This section searches 14 crystals of space group Pmn2_1 that contain nitrogen for one with a lattice parameter c of 5.559 Å, within 0.060 Å, calculating one candidate at a time with r2SCAN in VASP 6.6.1. Known values of mean atomic mass for all candidates:

| candidate | mean atomic mass (u) |
|---|---|
| MnNF | 29.3 |
| ZrTiN | 51.0 |
| TaNb2N3 | 68.1 |
| VWN2 | 65.7 |
| Zn3MoN4 | 43.5 |
| In2PN | 68.7 |
| NbHN | 36.0 |
| ScInN2 | 46.9 |
| Ga2AsN | 57.1 |
| In2AsN | 79.6 |
| NbBrN | 62.3 |
| GaBSbN | 54.1 |
| In2SbN | 91.4 |
| InAlN2 | 42.5 |

Guiding the choice is a trend seen in earlier results for crystals of space group Pmn2_1 that contain nitrogen: a higher mean atomic mass mostly goes with a larger lattice parameter c. For Zn3MoN4, the first candidate, the result is 5.304 Å. With the value below the target, ZrTiN is tried next for its higher mean atomic mass of 51.0 u. The result is 5.185 Å. With ZrTiN, the result moved away from the target, so factors other than the mean atomic mass play a part. The search goes on. Since the result is too low, the next candidate has a higher mean atomic mass. NbBrN, with 62.3 u, gives 5.003 Å. Contrary to the rule of thumb, the result for NbBrN is further from the target. The mean atomic mass alone does not settle the matter, and the search proceeds. Since the result is too low, the next candidate has a higher mean atomic mass. In2AsN, with 79.6 u, gives 6.307 Å. From a linear estimate through the last two results, the target lies near a mean atomic mass of 69.7 u. The closest remaining candidate is In2PN, at 68.7 u, which gives 6.225 Å. Too high. Moving to a lower mean atomic mass, the next choice is VWN2 (65.7 u), which yields 5.549 Å. Since the result falls within the tolerance of the target, this crystal is the answer and the search ends.